The question is at which biaxial strain in the (001) plane the volume per atom of MgAgSb (half-Heusler) reaches 23.314 Å³, within 0.030 Å³. Calculations with PBEsol in SIESTA provide the answer. Calculations are available only at -1.2, 0, +1.2 and +2.4 %, so the search is confined to these settings.

At 0 %, the initial run yields 23.137 Å³. It is known that stretching a crystal usually gives it more volume. As the result so far was too low, the search continued with +2.4 %, yielding 23.494 Å³. The straight line connecting the two latest results crosses the target at about +1.2 %, and the nearest available choice, +1.2 %, gives 23.317 Å³. This is close enough to the target of 23.314 Å³, and the search ended after three runs.